# Finding a crystal with a chosen bulk modulus among crystals of space group C222

Candidates are calculated one after another until one has a bulk modulus of 119.98 GPa, within 4.00 GPa. The pool holds 14 crystals of space group C222. The method is PET-MAD-S 1.6 in UPET. Earlier calculations give the volume per atom of each candidate. The table lists these values.

```
candidate      volume per atom (Å³)
Ca2AuPd3Si4                    17.7
ZrTi2NbSi6Ge2                  15.2
NbW2Si6                        13.6
Ti2VGe6                        15.3
AuPdPb8                        28.8
CuAgSn8                        24.9
CuPdSn8                        24.1
HfTa2Si6                       14.8
Ta2NbGe6                       16.0
TiNb2Si6                       14.3
Ta2NbSi6                       14.3
TiTa2Si6                       14.1
HfTi3Si8                       14.5
TiV2Si6                        12.8
```

Among crystals of space group C222, a larger volume per atom mostly goes with a lower bulk modulus. This rule comes from earlier results. It is used to pick the next candidate.

The search starts with HfTi3Si8. The result is 129.62 GPa.

This is above the target. The next candidate should have a larger volume per atom. The choice is Ti2VGe6 (15.3 Å³), which gives 117.38 GPa.

This is the crystal sought. The search stops after two runs.